For Ni2PdPtSi4 (Pm), the task is to find the biaxial strain in the (010) plane at which the mean nearest-neighbour distance comes to 2.3395 Å, give or take 0.0007 Å. The runs were done with PET-OMat-S in UPET. One thing to be aware of is that the setting cannot be varied freely. Runs are possible at -3.6, -2.4, -1.2 and 0 % and at no other values.

A first run at 0 % gives 2.3499 Å.

The current result is too high, and stretching a crystal usually moves its atoms apart. Putting those two together, the next setting to try was −2.4 %. It gave 2.3399 Å. That is within the tolerance, so the search stops here.